Which crystal should we pick? The candidates are 10 carbon-doped crystals. The goal is a substitution energy of 3.9 eV, within 0.1 eV. We compute the substitution energy of each candidate separately, with PBEsol in VASP 6.6.1. Earlier calculations give the change in volume per atom of each candidate. They are listed below.

| candidate | crystal structure | defect | change in volume (%) |
|---|---|---|---|
| La2TiMoN4 | P-6m2 | C-doped, cell of 32 atoms | 0.6 |
| Al2GaN3 | Cmc2_1 | C-doped, cell of 36 atoms | 0.9 |
| Ga2PN | P3m1 | C-doped, cell of 36 atoms | −3.4 |
| TaMoN | P4/nmm | C-doped, cell of 24 atoms | 0.4 |
| Ga3As2P | P3m1 | C-doped, cell of 24 atoms | −4.1 |
| Sc3In2N5 | C2/m | C-doped, cell of 30 atoms | 0.8 |
| V2N | P-31m | C-doped, cell of 27 atoms | 0.4 |
| TaWMoN3 | P3m1 | C-doped, cell of 24 atoms | 0.1 |
| Zr2HfTiN2 | Amm2 | C-doped, cell of 24 atoms | 0.7 |
| ZrHf3N4 | Pm-3m | C-doped, cell of 32 atoms | 0.5 |

For carbon-doped crystals, past results show a trend. When the change in volume per atom is larger, the substitution energy is mostly higher as well. We let this guide the search.

The first candidate is C-doped Ga2PN. Its substitution energy comes out at 1.1 eV.

With the result below the target, the search moved to C-doped TaMoN, whose change in volume per atom is larger at 0.4 %, and obtained 1.2 eV.

To bring the value up, the next candidate has a larger change in volume per atom: C-doped Al2GaN3 (0.9 %). The result is 4.6 eV.

A linear estimate from the last two results points to a change in volume per atom near 0.8 %. The closest remaining candidate is C-doped Sc3In2N5, with 0.8 %. Its result is 3.9 eV.

That is our crystal. In total we made four runs.